The aim is a density of 8.134 g/cm³ (tolerance 0.020 g/cm³) for NbC (rock salt), to be reached by adjusting the biaxial strain in the (001) plane. All runs are carried out with VASP at the PBEsol level. The available settings are restricted to -2.4, -1.6, -0.8 and 0 %.

The search is begun at 0 %, where 7.918 g/cm³ is found. Because stretching a crystal usually lowers its density, a value that is too low indicates on which side the search should continue. Accordingly, -0.8 % is tried next, and 8.024 g/cm³ is obtained. A linear estimate from the last two results places the target near -1.63 %. The closest setting available is -1.6 %, which yields 8.132 g/cm³. Agreement with the target within the tolerance is reached, and the search is closed, three runs having been made.